## Finding the biaxial strain in the (11-20) plane that gives Si3N4 (P31c) its wanted density

At which biaxial strain in the (11-20) plane does the density of Si3N4 (P31c) reach 3.099 g/cm³, within 0.009 g/cm³? Calculations with PBEsol in VASP 6.6.1 answer this. The available runs use -1.5, 0, +1.5 and +3 %, and nothing lies in between.

Starting at 0 %, we find 3.160 g/cm³.

At this point the value is too high. The next run uses +1.5 %, because stretching a crystal usually lowers its density, and it gives 3.098 g/cm³. With this value inside the tolerance, no further run is needed.